**Lattice parameter a of TiPbS3 (cubic perovskite) as a function of pressure**

Question: at which pressure does the lattice parameter a of TiPbS3 (cubic perovskite) reach 4.7468 Å, within 0.0050 Å? Calculations with PET-OMat-S in UPET answer it. The set of possible settings is fixed. It consists of 0, 1.5, 3 and 6 GPa.

A first calculation at 0 GPa yields 4.7729 Å. Because pressure usually shortens the lattice parameters and the current value is too high, the next setting to try is 1.5 GPa. This yields 4.7444 Å.

The run at 1.5 GPa gives 4.7444 Å. This meets the target of 4.7468 Å. The search took two runs. For exactly 4.7468 Å, interpolation gives about 1.37 GPa.